The aim is to find the pressure at which ZnS (P6_3mc) has a minimum direct gap of 2.850 eV, within 0.010 eV. The minimum direct gap is calculated with r2SCAN+D3(BJ)-ATM in the unnamed plane-wave code. For this search, runs are limited to 0, 1.5, 3 and 4.5 GPa.

Starting point: 4.5 GPa, with a result of 3.002 eV. The first run used the outermost setting and gave a value that is too high. Only settings on one side remain, so the next run uses 1.5 GPa. It gives 2.851 eV. This meets the target of 2.850 eV within the tolerance, and the search is complete after two runs.